We look for a crystal with a longitudinal speed of sound of 5.192 km/s, allowing 0.070 km/s. There are 13 candidates, all crystals that contain arsenic. The calculations use PET-OMAD-S+D3(BJ) in UPET, one candidate at a time. Earlier calculations give the volume per atom of each candidate. The table lists them.

\begin{tabular}{lr}
\hline
candidate & volume per atom (Å³) \\
\hline
Al5AsP4 (R3m) & 20.4 \\
Al3In2As5 (Imm2) & 24.1 \\
Al6GaAs6P (Imm2) & 21.9 \\
Ga4InSb3As2 (I-4m2) & 26.3 \\
Zn2SiGeAs4 (I-4) & 21.2 \\
GaInAs2 (P-4m2) & 24.6 \\
Al2GaSb2As (I-4m2) & 25.9 \\
Ga2In3AsP4 (Imm2) & 23.0 \\
GaInAs2 (Pmn2\_1) & 24.6 \\
Al8Sb6AsP (Amm2) & 26.2 \\
Ir2SbAsS2 (P2\_1) & 16.7 \\
InAs (zinc blende) & 27.4 \\
Sr2Ca2AsPBr2 (I4/mmm) & 26.5 \\
\hline
\end{tabular}

The rule for crystals that contain arsenic is simple. A larger volume per atom mostly comes with a lower longitudinal speed of sound. So volume per atom guides the search.

First candidate: Al3In2As5. Result: 4.747 km/s. Too low. Next is Ga2In3AsP4, whose volume per atom is smaller (23.0 Å³). The result is 4.846 km/s. A linear estimate from the last two results gives a volume per atom of about 19.2 Å³. The closest remaining candidate is Al5AsP4 (20.4 Å³). Its result is 7.145 km/s. The last two results give a straight line. The target lies at a volume per atom of about 22.6 Å³. Of the candidates left, Al6GaAs6P is closest (21.9 Å³). It gives 5.649 km/s. Answer: none. After four runs, the wanted volume per atom should fall between 21.9 Å³ and 23.0 Å³. None of the remaining candidates has a volume per atom in that interval. The nearest result was Ga2In3AsP4's, at 4.846 km/s.